At which strain along [0001] under uniaxial stress does the transverse strain of Si3Ge2Sn (P3m1) reach −0.131 %, within 0.020 %? We answer this with GFN1-xTB calculations in tblite 0.8.0. The search is limited to -1, -0.5, +0.5 and +1 %. Runs at other settings are not possible.

Starting at −1 % yields 0.251 %. Because a crystal that is stretched in one direction usually shrinks across it, a result that is too high calls for a move toward −0.5 %. That run gives 0.119 %. From the last two runs, a straight line hits the target at roughly +0.45 %. At +0.5 %, the closest setting, the result is −0.123 %. That matches −0.131 % within the tolerance, and the search is done.

All runs described above are listed here in order.

```
strain (%),transverse strain (%)
-1,0.251
-0.5,0.119
0.5,-0.123
```